### Density among crystals of four elements

We seek, among 11 crystals of four elements, a crystal whose density is 7.55 g/cm³ to within 0.40 g/cm³. Each candidate is calculated in turn using PET-OMat-S in UPET. For all candidates, the mean atomic mass is available beforehand:

| candidate | structure | mean atomic mass (u) |
|---|---|---|
| LiAlCo4Se8 | F-43m | 64.4 |
| Rb2K2PCl | R-3m | 52.6 |
| HfTi2NbN4 | P2/m | 52.9 |
| TaFeSn2O6 | P4/mmm | 57.0 |
| MnFeCoPt | Pmmm | 91.2 |
| CdPbSeS | Cm | 107.7 |
| CaTiCuH6 | F-43m | 17.5 |
| ScGa2InO6 | R3 | 39.5 |
| Fe2CoNi3Pt2 | Pmm2 | 92.1 |
| Hf2Ti2VN5 | I4mm | 57.4 |
| Ti3Al2W3C4 | P3m1 | 66.4 |

In earlier results for crystals of four elements, crystals with a higher mean atomic mass mostly have a higher density. This rule, which applies to crystals of four elements, directs the search. For Hf2Ti2VN5, the first candidate, the calculation gives 9.11 g/cm³. The result exceeds the target. We therefore choose ScGa2InO6, whose mean atomic mass is lower (39.5 u), and obtain 5.80 g/cm³. A straight line through the last two results puts the target at a mean atomic mass of about 49.0 u. Of the remaining candidates, Rb2K2PCl comes nearest (52.6 u). It gives 2.01 g/cm³. The rule of thumb fails for Rb2K2PCl: its result is further from the target. The mean atomic mass does not account for everything, so the search goes on. Since the value is too low, we try TaFeSn2O6, which has a higher mean atomic mass (57.0 u). Result: 7.30 g/cm³. This is the required crystal. The search took four runs.